This search covers 17 crystals that contain sodium. The goal is a band gap of 2.20 eV within 0.20 eV, and we calculate candidates one at a time using PBE in GPAW. We took structures that had already been relaxed with PBEsol.

The mean atomic mass of each candidate is known beforehand and is shown below.

```
candidate      structure  mean atomic mass (u)
NaYBi6            P4/mmm                170.72
Na2Mn2CS            P4mm                 33.32
Na2HfMoO6             R3                 41.64
NaBiTe2              R3m                121.79
Na2S        antifluorite                 26.01
NaTaO3               R3c                 50.39
Ba6NaLiN2          P-6m2                 88.19
Na3Bi              Fm-3m                 69.49
NaLiCdSiO4          Pmm2                 29.30
KNa3Al2In2         P-4m2                 48.96
Na3PS4             I-43m                 28.52
NaLiH4N2            Fdd2                  7.75
NaPTeSe             P3m1                 65.13
K3NaS2O8           P-3m1                 23.74
NaSr2AsI2          P-6m2                 87.83
NaGe2N3           Cmc2_1                 35.05
NaGaSi2O6           C2/c                 24.49
```

Past results for crystals that contain sodium point the way: a higher mean atomic mass has mostly come with a smaller band gap, and the choice follows from that.

First up is NaPTeSe, with a band gap of 0.15 eV. Too low a value calls for a lower mean atomic mass. The candidate NaLiH4N2, with 7.75 u, is calculated next and gives 2.36 eV. This is the crystal we were looking for, so the search stops here.